The density of LaSO (Cmce) should reach 5.468 g/cm³ within 0.010 g/cm³. The biaxial strain in the (010) plane is varied to find the point. Method: r2SCAN, program: VASP 6.6.1. The available settings are -3.6, -2.4, -1.2 and 0 %. No others can be run.

First setting 0 %. The value comes out as 5.309 g/cm³. The value so far is too low. It is known that stretching a crystal usually lowers its density. So the next setting is -2.4 %. It gives 5.473 g/cm³. This is close enough. The search is complete after two runs.